The aim is to find, among 14 crystals of three elements, one with a minimum direct gap of 0.452 eV to within 0.100 eV. Candidates are calculated one after another using rev-vdW-DF2 in CP2K. The calculations start from structures previously relaxed with PBE. Listed below is the mean atomic mass of each candidate, known before the search.

```
candidate  structure  mean atomic mass (u)
K2GeAs2         Ibam                 60.13
ScGaN2        Pna2_1                 35.67
ZrTi3O8         C222                 30.23
InBN2           P3m1                 38.41
Zr3PtS8         R-3m                 60.44
LiNbO3           R-3                 29.57
Si5GeN8         R-3m                 23.22
K2PbAs2         Ibam                 87.05
KSbSe2          P2/c                 79.70
Al6PN5            Cm                 21.91
HfSn3O8         Pmmm                 55.22
HfSiC2           R3m                 57.65
KPS3            C2/m                 33.25
Sc4InN5         Immm                 36.47
```

Previous results show a trend within crystals of three elements: a higher mean atomic mass mostly goes with a smaller minimum direct gap. The search uses this to choose. The search starts with KSbSe2, whose minimum direct gap is found to be 1.176 eV. Because the last result is too high, K2PbAs2 is chosen next for its higher mean atomic mass, 87.05 u. It yields 0.488 eV. In total two runs were needed to find the crystal that was looked for.